This brief searches 14 crystals that contain silicon for one whose formation energy is −0.42 eV/atom, to within 0.09 eV/atom. Each candidate is calculated in turn with PBEsol, using the unnamed plane-wave code.

The mean nearest-neighbour distance of each candidate is known from earlier calculations and is listed below.

```json
[
  {"candidate": "TiSiC", "structure": "Cmmm", "mean nearest-neighbour distance (Å)": 1.9637},
  {"candidate": "Zr2SiN3", "structure": "P-3m1", "mean nearest-neighbour distance (Å)": 2.0915},
  {"candidate": "CoRuSi2", "structure": "P4/mmm", "mean nearest-neighbour distance (Å)": 2.4332},
  {"candidate": "Si3Sn", "structure": "P3m1", "mean nearest-neighbour distance (Å)": 2.4157},
  {"candidate": "HfSi3O8", "structure": "P-4m2", "mean nearest-neighbour distance (Å)": 1.6416},
  {"candidate": "Si3GeSnC", "structure": "P1", "mean nearest-neighbour distance (Å)": 2.0416},
  {"candidate": "ZrSiGe2O6", "structure": "Pmm2", "mean nearest-neighbour distance (Å)": 1.8577},
  {"candidate": "SrSiAs", "structure": "R3", "mean nearest-neighbour distance (Å)": 2.6759},
  {"candidate": "ZrCu2Si2", "structure": "I4/mmm", "mean nearest-neighbour distance (Å)": 2.4143},
  {"candidate": "ZrTi2VSi4", "structure": "Pmm2", "mean nearest-neighbour distance (Å)": 2.5553},
  {"candidate": "WMoSi4", "structure": "Imma", "mean nearest-neighbour distance (Å)": 2.5887},
  {"candidate": "CdCu3SiSnO8", "structure": "R3m", "mean nearest-neighbour distance (Å)": 1.8628},
  {"candidate": "Pd5Pt3Si4Ge4", "structure": "Pm", "mean nearest-neighbour distance (Å)": 2.4462},
  {"candidate": "SiGeN2O", "structure": "P2_1", "mean nearest-neighbour distance (Å)": 1.6980}
]
```

Among crystals that contain silicon, a larger mean nearest-neighbour distance mostly goes with a higher formation energy, according to earlier results. The search uses this to choose the next candidate. For CoRuSi2, the first candidate, the calculated formation energy is −0.60 eV/atom. Since the value is too low, we turn to Pd5Pt3Si4Ge4, with a larger mean nearest-neighbour distance of 2.4462 Å. The result is −0.60 eV/atom. The value falls short of the target, so the next choice is ZrTi2VSi4, whose mean nearest-neighbour distance is larger at 2.5553 Å. Its result is −0.53 eV/atom. This is too low, so a crystal with a larger mean nearest-neighbour distance is tried next: WMoSi4, whose mean nearest-neighbour distance is 2.5887 Å. It gives −0.53 eV/atom. To bring the value up, the search moves to a larger mean nearest-neighbour distance. With 2.6759 Å, SrSiAs is chosen, and it gives −0.48 eV/atom. With −0.48 eV/atom, SrSiAs meets the target, after five runs in all.